The aim here is a strain normal to the plane of -0.419 % for Ga2AsN (Cm), accurate to 0.100 %, and the setting to vary is the biaxial strain in the (001) plane. All runs use MACE-MPA-0 in MACE. We should keep in mind that runs can only be made at the following settings: -1, -0.5, +0.5 and +1 %.

A first run at +1 % yields -0.970 %. The value so far is too low. Since a crystal that is stretched in a plane usually gets thinner across it, the next setting should lie on the side this indicates, and so we take -0.5 %, which gives 0.491 %. If we draw a straight line through the last two points, it meets the target near +0.43 %. We take +0.5 %, the closest setting we have, and obtain -0.475 %. This is within the tolerance, and the search is complete after three runs.